For BaSr2Ti3O9 (P-3m1), the aim is a lattice parameter a of 5.760 Å, within 0.010 Å. The question is what share of Ti replaced by Sn gets there, and PBE calculations in Quantum ESPRESSO answer it. Here the choice is restricted: a run can be set up at 0, 33.3, 66.7 and 100 %, but nowhere else.

The search opens at 100 %, with a result of 5.852 Å. With the first run at a limit of the range and its value too high, the remaining candidates all lie on one side. Trying 33.3 % next gives 5.681 Å. By a linear estimate from the last two runs, the target lies near 64 %. The run at 66.7 %, the nearest setting available, gives 5.763 Å. Close enough: the search is complete.

The table below lists every run described above, in the order in which it was made.

```
share replaced (%)	a (Å)
100	5.852
33.3	5.681
66.7	5.763
```